Candidates among crystals of three elements for a wanted maximum zone-centre phonon frequency without LO shift

I looked for a maximum zone-centre phonon frequency without LO shift of 385 cm⁻¹, within 20 cm⁻¹, among 14 crystals of three elements. Each candidate was calculated in turn, using PET-MAD-S 1.6 in UPET. From earlier calculations, the candidates have the following bulk moduli.

```
candidate,structure,bulk modulus (GPa)
NaBeAs,half-Heusler,62.3
TaNb3C4,Cmmm,220.3
Hf3MoC4,R-3m,246.0
ZrW2C3,P-3m1,286.9
Na3YF6,P2_1/c,39.7
Ta2NbGe6,C222,139.8
Zr4Hf3N7,Immm,214.4
Li2GaAu,F-43m,64.8
YGa2N3,P-3m1,209.5
Nb6AlIn,Pm-3,133.7
AlGaAu,R-3m,96.0
Cs3RbI4,Im-3m,12.2
TiWSi4,Amm2,159.3
TiTa2Si6,C222,154.8
```

The choice follows a trend seen for crystals of three elements: where the bulk modulus is higher, the maximum zone-centre phonon frequency without LO shift is mostly higher too. First up was Ta2NbGe6. The result was 252 cm⁻¹. That is too low, so I picked a crystal with a higher bulk modulus: YGa2N3, at 209.5 GPa. It gave 664 cm⁻¹. The last two results, on a straight line, call for a bulk modulus near 162.3 GPa. Among the remaining crystals, TiWSi4 is closest with 159.3 GPa. Its result was 435 cm⁻¹. Drawing a straight line through the last two points gives a bulk modulus of roughly 148.3 GPa. TiTa2Si6, at 154.8 GPa, is the nearest one left. It gave 386 cm⁻¹. That matches 385 cm⁻¹ within the tolerance. This is the one. It took four runs.